**Finding the share of Mg replaced by Zn that sets the density of Mg2Si (antifluorite)**

At what share of Mg replaced by Zn does the density of Mg2Si (antifluorite) reach 2.537 g/cm³, to within 0.200 g/cm³? We answer this with calculations using PET-OMat-S in UPET 0.3.1. We are restricted to the settings 0, 25, 50, 87.5 and 100 %, since runs are possible at these and at no others.

The first run, at 50 %, gives 3.437 g/cm³. Since the result is too high and its trend is not yet known, a second calculation is carried out at 25 %, giving 2.636 g/cm³. This is within the tolerance, so the search stops here.